Searching crystals of three elements for a chosen transverse speed of sound

So here's the problem: of 11 crystals of three elements, which one has a transverse speed of sound of 3.554 km/s, to within 0.100 km/s? We'll compute the transverse speed of sound one candidate at a time, with GFN1-xTB in tblite. Each candidate's mean nearest-neighbour distance is already known from earlier calculations, and the table shows them.

| candidate | structure | mean nearest-neighbour distance (Å) |
|---|---|---|
| Si4SnC5 | I-4m2 | 1.937 |
| AlB4N5 | R3m | 1.584 |
| Al4As3P | I-42m | 2.386 |
| GaInP2 | Cm | 2.447 |
| Ga7As5P2 | R3m | 2.470 |
| Si2Ge5C | P-42m | 2.287 |
| V4CN3 | Pm-3m | 2.035 |
| TaSi3Ge4 | Amm2 | 2.437 |
| Al3As2P | Cmc2_1 | 2.383 |
| Si3Ge5Sn2 | I-4m2 | 2.488 |
| Hf2Ti5N7 | Immm | 2.088 |

The choice is guided by earlier results for crystals of three elements, in which a larger mean nearest-neighbour distance mostly came with a lower transverse speed of sound.

The first candidate is V4CN3, which gives 3.706 km/s.

The value is above the target, so we move to Hf2Ti5N7, with its larger mean nearest-neighbour distance of 2.088 Å. It gives 3.492 km/s.

So this crystal is the match, and the search ends after two runs.